At what strain along [100] under uniaxial stress does the volume per atom of SiGe7 (Cm) come to 22.763 Å³, give or take 0.020 Å³? This search answers the question with r2SCAN calculations run in VASP. Runs are available at 0, +0.75, +1.5 and +2.25 % and at no other settings.

The first run, at 0 %, gives 22.422 Å³. The value obtained so far is too low. Since stretching a crystal usually gives it more volume, the next run uses +0.75 %, which gives 22.539 Å³. At +2.25 %, the available setting closest to the linear estimate of +2.19 % from the last two runs, the result is 22.773 Å³. The result is close enough to the target of 22.763 Å³, and no further runs are needed.